We want the pressure that brings the mean nearest-neighbour distance of CsLuMn2O6 (P-6m2) to 2.0626 Å, to within 0.0010 Å. Calculations with MACE-MPA-0 in MACE 0.3.16 are used to find it. The workflow can run calculations only at 0, 1.5, 3 and 6 GPa.

Our first setting is 0 GPa. The result is 2.0849 Å. The current value is too high. Since pressure usually brings the atoms closer together, the next setting has to lie on the side that corrects this, which is 1.5 GPa. It gives 2.0782 Å. The linear estimate from the last two runs is about 5.0 GPa, so the next run is at 6 GPa, the nearest available setting. It gives 2.0631 Å. Since this is close enough to 2.0626 Å, within the tolerance, no further runs are needed. The search took three runs in total.

The following table gives each run from the steps above, in the order in which they were made.

| pressure (GPa) | mean nearest-neighbour distance (Å) |
|---|---|
| 0 | 2.0849 |
| 1.5 | 2.0782 |
| 6 | 2.0631 |